At what thickness of a film with (10-10) faces does the minimum direct gap of AlInCu2O4 (P-3m1) reach 1.28 eV, to within 0.02 eV? We answer this with calculations using r2SCAN in VASP. The runs are restricted to 5.3, 8, 10.6 and 13.3 Å, and no other settings can be used.

The first run, at 10.6 Å, gives 1.15 eV. Since the value is too low and one run cannot indicate the direction, we try 5.3 Å next. This gives 1.53 eV. The results at 5.3 Å and 10.6 Å bracket the target. A run at 8 Å, in between, gives 1.28 eV. This is within the tolerance, so the search stops here.